We sought the share of Cl replaced by Br at which Cs2NaLaCl6 (Fm-3m) had a volume per atom of 34.7 Å³, within 0.3 Å³, and answered the question with SevenNet-l3i5+D3(BJ) in SevenNet 0.13.0. No settings other than 0, 33.3, 66.7, 83.3 and 100 % could be used for the runs.

The value obtained in the first run, at 100 %, was 38.4 Å³.
The first run used the extreme setting at one end of the available range, and its value was already too high. Only settings on one side of it could therefore bring the value down, and the next run used 83.3 %, which gave 37.5 Å³.
The last two runs, joined by a straight line, pointed to about 31 %. The next run was therefore made at 33.3 %, the nearest setting available, and gave 34.8 Å³.
This lay within the tolerance of the target, and the search ended there after three runs.